### Hunting for a particular bulk modulus among crystals of three elements

Which of 16 crystals of three elements has a bulk modulus of 211.98 GPa, to within 8.00 GPa? To find out, the bulk modulus is calculated for one candidate at a time with PET-MAD-S 1.6+D3(BJ) in UPET.

Earlier calculations already give the mean nearest-neighbour distance of each candidate, as the table below shows.

```
candidate          mean nearest-neighbour distance (Å)
Al2SbAs (R3m)                                   2.5109
Ga4Te3Se (P-3m1)                                2.5223
Ga2CdS4 (spinel)                                2.4641
Ga4InAs5 (I-4)                                  2.4613
ZrTiS6 (Pm)                                     2.2877
GaInAs2 (P-4m2)                                 2.5058
MgSiO3 (R-3)                                    1.8045
Ga2TeSe (P3m1)                                  2.4981
TiSn2S6 (C2/m)                                  2.4972
BiSbI6 (P312)                                   3.0394
ZnGeN2 (R-3m)                                   2.0690
Ca2AgSb (Heusler)                               3.2349
ScInO3 (R32)                                    2.0911
BiSbI6 (R3)                                     3.0343
LiAsCl6 (R-3)                                   2.3092
HfSnO4 (P-42_1m)                                2.0610
```

Looking at earlier results for crystals of three elements, a larger mean nearest-neighbour distance generally comes with a lower bulk modulus. This trend, limited to crystals of three elements, shapes the search. The search opens with TiSn2S6, and the result is 37.81 GPa. To bring the value up, the next choice has a smaller mean nearest-neighbour distance: MgSiO3, at 1.8045 Å, giving 207.29 GPa. This crystal is the one the search set out to find.